## Which of the crystals that contain oxygen has the wanted density: work so far

This search covers 12 crystals that contain oxygen. The aim is a density of 7.67 g/cm³, with a tolerance of 0.10 g/cm³, and the density is computed with PBE in VASP for one candidate at a time. To guide the choice, the table gives the mean atomic mass of every candidate, which we already have.

| candidate | structure | mean atomic mass (u) |
|---|---|---|
| CdCu2SnO4 | P4mm | 52.78 |
| Mg4Zn3O7 | R3m | 28.95 |
| Ca2TiSnO6 | I4/m | 34.27 |
| ZrHfPb2O6 | Pmm2 | 78.01 |
| SrHfTiPbO6 | F-43m | 61.72 |
| AlCuSn2O6 | R3 | 42.39 |
| ScMn2SbO6 | Fm-3m | 37.26 |
| BaCaTi2O6 | P4mm | 36.91 |
| KTaO3 | R-3 | 53.61 |
| LaTiAl2O6 | I-42m | 33.67 |
| TiVO4 | Cmcm | 27.13 |
| ZrNbO4 | P-4m2 | 41.35 |

For crystals that contain oxygen, previous results suggest that the mean atomic mass and the density tend to rise together: a higher mean atomic mass mostly means a higher density. The search makes use of this.

We started with AlCuSn2O6, which gives 6.21 g/cm³. Since the value is too low, we picked SrHfTiPbO6, which has a higher mean atomic mass of 61.72 u. The result is 7.72 g/cm³. That matches the target of 7.67 g/cm³ within the tolerance, and the search ends after two runs.